We have been determining, by calculation with PBE in VASP, which biaxial strain in the (0001) plane gives SiSnC2 (P3m1) an in-plane stress of -9.64 GPa to within 0.90 GPa. The set of settings we were able to run comprises -2.4, -1.2, +1.2 and +2.4 % and nothing else.

The search opened with a run at -1.2 %, which gave -4.68 GPa. The value obtained so far was too high, and since more stretching needs more tensile stress, the search moved to -2.4 %, which gave -10.02 GPa. This lies within the tolerance, so the search ended here after two runs. Interpolating between the runs, we estimate that exactly -9.64 GPa would be reached at about -2.31 %.